Calculations with MACE-MPA-0 in MACE were used to find at which share of Ba replaced by Pb the density of BaCuTe2 (P4/nmm) came to 5.956 g/cm³, within 0.060 g/cm³. The available settings were limited to 0, 25, 50, 75 and 100 %, and no runs were made at other values.

A first calculation at 50 % yielded 6.563 g/cm³. Because the value was too high and the direction of change was not yet known, 25 % was tried next, with a result of 6.258 g/cm³.

From the last two runs, a linear estimate placed the target at roughly 0 %. The nearest setting available was 0 %, which gave 5.949 g/cm³. With this value inside the tolerance, the search was complete after three runs.